Among 14 crystals of two elements, one is sought whose volume per atom is 24.0 Å³, within 0.9 Å³. Each candidate is calculated in turn, using rVV10 in the unnamed plane-wave code.

The table lists each candidate with its mean atomic mass, which is already known.

```
candidate  structure  mean atomic mass (u)
GeSe            Pnma                  75.8
Si2C3           R-3m                  18.4
GeSe        wurtzite                  75.8
NbTe           P-3m1                 110.3
Te5Se             C2                 119.5
WSe2        P6_3/mmc                 113.9
As2Se3          C2/m                  77.4
CO2             Pa-3                  14.7
VCl2       CdI2 type                  40.6
PdSe2          Fd-3m                  88.1
In2Te3        Cmc2_1                 122.5
Ge2C3            R3m                  36.3
C5Br4         P2_1/c                  42.2
PbTe            Cmcm                 167.4
```

Earlier results for crystals of two elements show that those with a higher mean atomic mass mostly have a larger volume per atom. This guides the choice. The first candidate is PbTe. Its volume per atom comes out as 35.4 Å³. This lies above the target. A crystal with a lower mean atomic mass is tried next: NbTe, at 110.3 u. The result is 23.7 Å³. The value is close enough to 24.0 Å³. This crystal is therefore the answer.